We look for the share of Se replaced by S at which CdCu2SnSe4 (I-42m) has a mean nearest-neighbour distance of 2.411 Å, within 0.003 Å. The runs use HSE06 in the unnamed code. The set of settings for which results can be obtained is limited to 0, 25, 50, 75 and 100 %.

A first calculation at 25 % returns 2.417 Å. This is too high. One run does not show which way to go, so a second run is made at 50 %. It gives 2.409 Å. The deviation from the target 2.411 Å is within the tolerance. The search ends here.